Calculations with PBE+SOC in GPAW 26.7.0 are used to identify which of 8 crystals with the wurtzite structure has a band gap of 4.2 eV, within 0.1 eV. The candidates are treated one at a time. Prior to these calculations, all structures were relaxed with PBEsol.

The table below lists the candidates together with their mean atomic masses, which are already known.

| candidate | mean atomic mass (u) |
|---|---|
| ZnSe | 72.2 |
| AlN | 20.5 |
| ZnTe | 96.5 |
| ZnS | 48.7 |
| ZnO | 40.7 |
| InN | 64.4 |
| AlAs | 51.0 |
| GaN | 41.9 |

The choice is guided by earlier results for crystals with the wurtzite structure, in which those with a higher mean atomic mass mostly have a smaller band gap.

The first candidate is InN, whose band gap comes out as 0.0 eV.

This is too low, so a crystal with a lower mean atomic mass is taken next: AlN, whose mean atomic mass is 20.5 u. It gives 4.2 eV.

This identifies the crystal sought, after two runs.